There are 8 crystals of the NiAs type to choose from. We want one whose density of states near the Fermi level is 1.181 states/eV per atom, within 0.020 states/eV per atom, and we calculate one candidate at a time with optB88-vdW in SIESTA. The mean nearest-neighbour distance of each candidate has been calculated before. These results are collected below.

| candidate | mean nearest-neighbour distance (Å) |
|---|---|
| ZrN | 2.3059 |
| ScS | 2.6322 |
| ScTe | 2.9615 |
| NbN | 2.2249 |
| MoN | 2.1879 |
| KS | 3.1705 |
| HgTe | 3.0859 |
| ScSe | 2.7606 |

Earlier results for crystals of the NiAs type show that those with a larger mean nearest-neighbour distance mostly have a higher density of states near the Fermi level. We use this to guide the choice.

First in line is ScS. The calculated density of states near the Fermi level is 0.612 states/eV per atom. Too low. To bring the value up, we move to a larger mean nearest-neighbour distance. The next candidate is HgTe with 3.0859 Å, and it gives 0.407 states/eV per atom. The rule of thumb fails for HgTe. Its result lies further from the target, so the mean nearest-neighbour distance does not tell the whole story. We go on. We are below the target, so the next crystal should have a larger mean nearest-neighbour distance. KS fits, with 3.1705 Å, and gives 1.192 states/eV per atom. That value is near enough to the target, and we stop here with this crystal.